**The band gap of W2MoSe3S3 (single layer) as a function of strain along the line at right angles to a shortest lattice vector under uniaxial stress**

The question is which strain along the line at right angles to a shortest lattice vector under uniaxial stress gives W2MoSe3S3 (single layer) a band gap of 1.61 eV, within 0.01 eV. Runs at several settings with BLYP in VASP answer it. All geometries had been relaxed with r2SCAN prior to the calculations reported here. For reference, the available settings are 0, +1.2, +2.4 and +3.6 %, and no others.

We begin at +2.4 %, which gives 1.46 eV. That lies too low. To see how the value responds, a second run follows at +1.2 %, giving 1.55 eV.

A straight line through the last two runs reaches the target at about +0.4 %. The nearest available setting is 0 %, which gives 1.60 eV. The value is now close enough to 1.61 eV, and the search ends after three runs.

The following table gathers these runs in the sequence in which they were performed.

```
strain (%),band gap (eV)
2.4,1.46
1.2,1.55
0,1.60
```